This section looks for a minimum optical phonon frequency of 96 cm⁻¹, within 5 cm⁻¹, among 12 crystals that contain magnesium. We compute the minimum optical phonon frequency of each candidate separately, with PET-MAD-S 1.6 in UPET 0.3.1.

For each candidate, the bulk modulus is known from earlier work. The table collects these results.

```
candidate    structure  bulk modulus (GPa)
MgCdSn3Se5          Cm               42.61
MgO           P4_2/mnm              113.82
MgCd2HgSe4        Amm2               47.46
MgPbTeSe           R3m               46.38
Mg2PCl            P3m1               53.97
Mg2Zn3CdTe6       P3m1               40.30
BaSrMg4P4        P-3m1               52.25
MgZrN2            P3m1              164.01
MgGeCS            Pmm2               90.51
MgZn3Te2Se2       P3m1               47.45
MgInS2I           P2/m               33.71
Mg3Pd2           P-3m1               69.50
```

Among crystals that contain magnesium, earlier results link a higher bulk modulus to a higher minimum optical phonon frequency in most cases. This guides the search.

MgPbTeSe is calculated first. It gives 58 cm⁻¹. Too low. The next candidate should have a higher bulk modulus. Mg3Pd2, at 69.50 GPa, gives 114 cm⁻¹. The last two results suggest, on a straight line, a bulk modulus of about 62.07 GPa. So Mg2PCl comes next, with 53.97 GPa. It gives 95 cm⁻¹. The crystal matches the target within the tolerance. The search ends.